Target: a surface energy of 1.284 J/m², within 0.050 J/m². The candidates are 11 films with (11-20) faces. Their surface energy is calculated one by one with PET-OMAD-S in UPET. Each candidate already has a calculated mean nearest-neighbour distance. The values are as follows.

| candidate | crystal structure | film | mean nearest-neighbour distance (Å) |
|---|---|---|---|
| Al4GaAs4P(11-20) | R3m | 4.0 Å | 2.3765 |
| V2SiC(11-20) | R-3m | 4.3 Å | 2.0670 |
| MgSnN2(11-20) | P3m1 | 3.4 Å | 1.9601 |
| Al3GaPN3(11-20) | P3m1 | 5.0 Å | 1.9053 |
| Hg2AsI(11-20) | R3m | 4.5 Å | 2.5948 |
| InAg2Au(11-20) | P3m1 | 4.5 Å | 2.7353 |
| GaInBAs3(11-20) | P3m1 | 3.9 Å | 2.2473 |
| ZnCd3HgTe5(11-20) | R3m | 6.9 Å | 2.7211 |
| SnPb4Se5(11-20) | R-3m | 4.3 Å | 2.7956 |
| YAlInN3(11-20) | P3m1 | 6.5 Å | 2.0467 |
| Ga5AsP2N2(11-20) | R3m | 7.2 Å | 2.0875 |

Earlier results for films with (11-20) faces show a trend. Those with a larger mean nearest-neighbour distance mostly have a lower surface energy. This guides the choice. The rule applies only to films with (11-20) faces.

1. The search starts with Ga5AsP2N2(11-20). The result is 0.463 J/m².
2. This lies below the target. The search moves to a smaller mean nearest-neighbour distance. The candidate is Al3GaPN3(11-20) (1.9053 Å), and it gives 1.306 J/m².

This is the crystal sought. The search is complete.